Task: among 12 crystals of three elements, find one with a mean nearest-neighbour distance of 2.14 Å ± 0.02 Å. Each candidate is calculated separately with PBE in VASP. The mean atomic mass of each candidate, known beforehand, is listed below.

```
candidate          mean atomic mass (u)
Hf6AlC7 (R-3m)                    84.43
AlCu7Ag8 (P3m1)                   83.42
LiTaF6 (R-3)                      37.73
AuSbS2 (C2/m)                     95.71
TaNbC2 (P3m1)                     74.47
Mn2FeNi9 (P4/mmm)                 57.83
CsNi2Se2 (I4/mmm)                 81.65
TiAl2Co (R-3m)                    40.19
Al5Sb4As (I-4)                    69.69
LuGaSn (Imma)                    121.13
CoPd3Si8 (Cmmm)                   50.24
Zn4TeO3 (P-43m)                   54.64
```

In earlier results for crystals of three elements, mean atomic masses and mean nearest-neighbour distances mostly rise together: a higher mean atomic mass, a larger mean nearest-neighbour distance. The selection follows this trend.

1. We start with LiTaF6 and obtain 1.94 Å.
2. Since that is too low, Zn4TeO3, with a higher mean atomic mass of 54.64 u, is next. Result: 2.14 Å.

It meets the target 2.14 Å, and the search ends with this crystal.